An effective electron mass of 0.19 mₑ, within 0.04 mₑ, is the target for a search among 10 crystals of three elements. The calculations use rev-vdW-DF2 in VASP, one candidate after another. From earlier calculations, the candidates have the following values of band gap:

| candidate | structure | band gap (eV) |
|---|---|---|
| Ge3SnSe4 | Cm | 0.694 |
| In4Se3S | Cm | 0.298 |
| AlIn2Se3 | P1 | 0.694 |
| Mg3ICl5 | P31m | 4.542 |
| Cd2PCl | P4mm | 1.029 |
| BiSeCl | Pnma | 1.577 |
| Ba2Bi2Se5 | P-3m1 | 0.449 |
| CoBr2Cl | Cmcm | 0.649 |
| ZnSnO2 | Cm | 1.687 |
| Cr2Cl3F3 | R3 | 1.448 |

Earlier results for crystals of three elements show that those with a larger band gap mostly have a larger effective electron mass. This guides the choice among the candidates. The first candidate is CoBr2Cl, with an effective electron mass of 1.08 mₑ. Too high, so the search moves to a smaller band gap. The choice is In4Se3S, with 0.298 eV, which gives 0.07 mₑ. A straight line through the two latest results gives about 0.340 eV for the band gap. The nearest candidate left, Ba2Bi2Se5 at 0.449 eV, gives 0.22 mₑ. This crystal meets the target of 0.19 mₑ within the tolerance and is the one that was looked for.